### Finding the biaxial strain in the (100) plane that gives Zn2SiGeN4 (Pc) a target mean nearest-neighbour distance

For Zn2SiGeN4 (Pc), the biaxial strain in the (100) plane giving a mean nearest-neighbour distance of 1.8615 Å within 0.0006 Å is sought through PET-OMat-S calculations in UPET 0.3.1. We considered exclusively the values -0.5, 0, +0.5 and +1 %.

We start at −0.5 % and obtain 1.8571 Å. Physical reasoning sets the next step: stretching a crystal usually moves its atoms apart. As the value is too low, the search continues at 0 % and obtains 1.8612 Å. This lies within the tolerance of the target, so the search ends after two runs.